We look for the isotropic strain at which MgSe (rock salt) has a pressure of -4.79 GPa. A deviation of up to 0.20 GPa is accepted. The calculations use r2SCAN in the unnamed code. We can run calculations at the following settings only: +0.5, +1.5, +2, +2.5 and +3 %.

We begin with a run at +2 %. This gives -3.49 GPa.

At this point the value is too high. The relevant fact is that compressing the lattice raises the pressure. This points to +3 % as the next setting. The run gives -4.91 GPa. That meets the target of -4.79 GPa. No further runs are needed.